At which biaxial strain in the (110) plane does the mean nearest-neighbour distance of SiO2 (I-42d) come to 1.641 Å, within 0.001 Å? Calculations with Tersoff, run in LAMMPS 22 Jul 2025, are used to find out. Results can only be obtained for 0, +1.5, +3 and +4.5 %.

Starting at 0 %, the result is 1.637 Å. At this stage the result is too low. It is known that stretching a crystal usually moves its atoms apart, so the search moved to +3 %, which gave 1.645 Å. The last two runs, joined by a straight line, reach the target at approximately +1.5 %. The next run is therefore at +1.5 %, which gives 1.641 Å. As this is within the tolerance around the target, the search ends.

The table below gives every run, in chronological order.

```
strain (%),mean nearest-neighbour distance (Å)
0,1.637
3,1.645
1.5,1.641
```